The aim is to find, among 13 crystals that contain zirconium, one whose maximum zone-centre phonon frequency without LO shift comes to 175 cm⁻¹, within 30 cm⁻¹. I ran MACE-MPA-0 in MACE 0.3.16 for one candidate at a time. From earlier calculations I already have the mean nearest-neighbour distance of every candidate. They are listed here:

```
candidate,mean nearest-neighbour distance (Å)
Li4Zr2SiGeO10 (P-4m2),1.85
ZrOs (CsCl type),2.85
Sr3ZrMoO7 (I4mm),2.19
ZrSi5N8 (Pm),1.76
Zr3CoPd2Ge3 (Amm2),2.59
ZrS (WC type),2.63
ZrNi2PtSi4 (Pm),2.37
ZrNb3O8 (Pmm2),1.97
ZrHfTiN3 (Imm2),2.21
ZrTa2N3 (I4/mmm),2.21
Sr3Zr2HfO9 (P-3m1),2.25
ZrW2 (cubic Laves),2.87
Zr2VRu3Si3 (Amm2),2.53
```

In my earlier results for crystals that contain zirconium, those with a larger mean nearest-neighbour distance mostly have a lower maximum zone-centre phonon frequency without LO shift. I used this to guide the choice, but only within crystals that contain zirconium.

I started with ZrHfTiN3, whose maximum zone-centre phonon frequency without LO shift came out as 520 cm⁻¹.

Since the result was too high, the next candidate needed a larger mean nearest-neighbour distance. I chose ZrS, with 2.63 Å, and got 289 cm⁻¹.

A straight line through the last two results puts the target at a mean nearest-neighbour distance of about 2.84 Å. Of the candidates left, ZrOs comes nearest with 2.85 Å, and it gave 165 cm⁻¹.

With this result within the tolerance, the search is over after three runs, and this is the crystal I was after.